This page records a search for the biaxial strain in the (0001) plane that brings the in-plane stress of Se (P3_121) to 0.300 GPa (tolerance 0.060 GPa), using PBE+D3(BJ) as implemented in VASP. Results can be obtained at -2, -1, +1 and +2 %, but not at intermediate or further settings.

The first run, at +2 %, gives 0.534 GPa. So far the value is too high. It is known that more stretching needs more tensile stress. The search therefore continues with +1 %, and the result is 0.286 GPa. The result is within the tolerance, so no further runs are needed. The search required two runs in total.